**Tuning the minimum direct gap of Na2BiSbO6 (R3) by biaxial strain in the (0001) plane**

This study addressed the biaxial strain in the (0001) plane required for a minimum direct gap of 1.354 eV in Na2BiSbO6 (R3), within 0.020 eV. The minimum direct gap was calculated with PBE using VASP. Only the settings -1, 0, +1 and +2 % were available for the calculations.

The first run, at 0 %, gave 1.612 eV. The result exceeded the target. Since one run could not indicate the direction, a further run followed at -1 %, which gave 1.721 eV. Drawing a straight line through the last two points gave an estimate of about +2.4 %. The nearest available setting was +2 %, which gave 1.367 eV. The result was accordingly accepted as matching the target of 1.354 eV, and the search was stopped.

The following table records every run described above, in chronological order.

```
strain (%)  minimum direct gap (eV)
0                             1.612
-1                            1.721
2                             1.367
```